Screening films that contain aluminium for a given minimum direct gap

Among 11 films that contain aluminium, which reaches a minimum direct gap of 3.587 eV to within 0.070 eV? Calculations with the unnamed plane-wave code at the r2SCAN+D4 level, one crystal at a time, decide it. Earlier calculations give the mean nearest-neighbour distance of each candidate:

```
candidate        crystal structure    film  mean nearest-neighbour distance (Å)
AlGaIn2P4(010)                  Cm  10.1 Å                                 2.39
Al2Ga2SiO8(001)               C2/m  22.4 Å                                 1.77
Al2BN3(100)                 Cmc2_1  13.4 Å                                 1.68
GaAlAs2(11-20)                P3m1   4.0 Å                                 2.39
LaAlO3(11-20)                 R-3c   8.0 Å                                 1.96
GaAlP2(11-20)                 P3m1  11.7 Å                                 2.33
AlP(10-10)                wurtzite  10.0 Å                                 2.31
Li3Al2GaO6(010)               C2/m   4.3 Å                                 1.85
AlN(11-20)                wurtzite   6.3 Å                                 1.81
AlGaAsP(010)                    Cm  11.8 Å                                 2.36
Sr3Al2O6(101)               I4/mmm   7.4 Å                                 2.01
```

Earlier results for films that contain aluminium show that those with a larger mean nearest-neighbour distance mostly have a smaller minimum direct gap, which guides the choice.

1. The first candidate is GaAlAs2(11-20), with a minimum direct gap of 2.272 eV.
2. Too low. Next is Sr3Al2O6(101), with the smaller mean nearest-neighbour distance of 2.01 Å, giving 3.616 eV.

The result is within tolerance, so this is the crystal sought, and the search ends after two runs.